## Searching among crystals of two elements for a wanted elastic constant C33

Which of 12 crystals of two elements has an elastic constant C33 of 49.1 GPa, within 10.0 GPa? We calculate the elastic constant C33 one candidate at a time with PBEsol in Quantum ESPRESSO 7.5.

Earlier calculations give the following values of volume per atom for the candidates:

```
candidate,volume per atom (Å³)
Ga2O3 (R-3c),9.69
BaCd (CsCl type),35.77
ZrTe (WC type),23.41
IrO2 (rutile),10.55
MgS (wurtzite),22.52
SiS2 (P3_221),20.99
AgAu (P4/mmm),16.74
TiAl (NiAs type),16.28
Hf2Hg (I4/mmm),21.00
TiW2 (CdI2 type),15.61
CaZn5 (P6/mmm),16.60
AlN (wurtzite),10.48
```

Earlier results for crystals of two elements show that those with a larger volume per atom mostly have a lower elastic constant C33. We use this to guide the choice. The calculation for MgS, our first candidate, gives an elastic constant C33 of 77.2 GPa. That result is too high, so a crystal with a larger volume per atom comes next: ZrTe, whose volume per atom is 23.41 Å³. It gives 207.8 GPa. With ZrTe, the value moved the wrong way despite the guide, which shows that the volume per atom does not decide everything. We carry on. With the value above the target, a candidate with a larger volume per atom is needed, and BaCd (35.77 Å³) gives 51.6 GPa. The value is within the tolerance, so the search ends with this crystal after three runs.